Calculations with PBE in VASP are made, candidate by candidate, to find which of 11 crystals that contain copper reaches a mean nearest-neighbour distance of 2.7783 Å within 0.0400 Å. Each candidate is listed below with its known mean atomic mass.

| candidate | mean atomic mass (u) |
|---|---|
| Zr6CuAu2 (C2/m) | 111.6 |
| ZnBe4Cu (F-43m) | 27.5 |
| CuAgPtSn (F-43m) | 121.3 |
| MgCu4O5 (R-3m) | 35.8 |
| Ti2AlCuO6 (P4/mmm) | 28.2 |
| CuBiH4 (R-3m) | 46.1 |
| NiCuAg4Sn2 (Pmm2) | 98.9 |
| La2CuAgSb4 (P-4m2) | 117.0 |
| GaCuSeS (P3m1) | 61.1 |
| Mn3CuN (P-4m2) | 48.5 |
| CuSO4 (Pmn2_1) | 26.6 |

Earlier results for crystals that contain copper show that those with a higher mean atomic mass mostly have a larger mean nearest-neighbour distance. For crystals that contain copper, this is used to guide the choice.

A value of 2.3453 Å is calculated for the first candidate, GaCuSeS. With the result too low, NiCuAg4Sn2 is calculated next, as its mean atomic mass of 98.9 u is higher. The value obtained is 2.8169 Å. This crystal is therefore the one sought, and the search ends after two runs.